Let's find which strain along [1-100] under uniaxial stress brings the minimum direct gap of SnS2 (CdI2 type) to 1.495 eV, within 0.010 eV. The calculations use LDA in FLEUR. Before these calculations, the crystal structures had already been relaxed with PBE+D3(BJ). Runs exist for -1, -0.5, 0, +0.5 and +1 %. Those are the only settings we can pick from.

Our first setting is 0 %, and it gives 1.464 eV. We're below the target, and from one run we can't see which way to go. The next run, at -0.5 %, gives 1.514 eV. Here we run out of settings. The target, 1.495 eV, falls between the results for -0.5 % and 0 %, which sit next to each other in the list, yet both miss the tolerance. The nearest is -0.5 % with 1.514 eV, and a linear estimate between them puts the target at roughly -0.31 %.